# A search of crystals of the Cu3Au type for a given Fermi velocity

Task: find which of 11 crystals of the Cu3Au type has a Fermi velocity of 9.6 ×10⁵ m/s, within 0.3 ×10⁵ m/s. Fermi velocity is calculated one candidate at a time with WC in GPAW. Earlier calculations give the volume per atom for each candidate:

| candidate | volume per atom (Å³) |
|---|---|
| MnAg3 | 16.4 |
| VZn3 | 13.4 |
| MnAu3 | 16.9 |
| MnCu3 | 12.1 |
| MnPt3 | 14.7 |
| ZnAu3 | 16.6 |
| Cu3Pd | 12.3 |
| Fe3Ni | 10.7 |
| TiIr3 | 14.2 |
| MgAu3 | 17.2 |
| Mn3Ge | 11.8 |

The choice is guided by earlier results for crystals of the Cu3Au type: where the volume per atom is larger, the Fermi velocity is mostly higher as well. The first candidate is Mn3Ge, with a Fermi velocity of 1.8 ×10⁵ m/s. The result is below target. Next is MgAu3, with a larger volume per atom of 17.2 Å³, giving 10.5 ×10⁵ m/s. A straight line through the last two results puts the target at a volume per atom of about 16.6 Å³. Closest among those left is ZnAu3 (16.6 Å³), which gives 9.8 ×10⁵ m/s. This is close enough to 9.6 ×10⁵ m/s. The crystal sought has been found after three runs.